### Finding a crystal with a target band gap among crystals of space group I-42m

Which of 9 crystals of space group I-42m has a band gap of 4.850 eV, within 0.100 eV? We calculate the band gap one candidate at a time with r2SCAN+rVV10 in VASP.

The mean atomic masses of the candidates, known in advance, are:

| candidate | mean atomic mass (u) |
|---|---|
| Zr2HfTiO8 | 44.73 |
| Ga4Bi2SbP | 106.20 |
| Mg4TeSe2S | 51.85 |
| Si7Sn | 39.41 |
| AlGaTl2Se4 | 102.67 |
| ScAl2BiO6 | 40.39 |
| CaLi2GeO4 | 23.82 |
| Zr3TiO8 | 37.46 |
| AgIO4 | 49.79 |

For crystals of space group I-42m, earlier results link a higher mean atomic mass to a smaller band gap in most cases. Candidates are picked with this in mind.

First, Si7Sn: the result is 0.600 eV. To raise the value, the next candidate has a lower mean atomic mass. This is CaLi2GeO4 at 23.82 u, giving 4.863 eV. With this, the crystal that was looked for is found.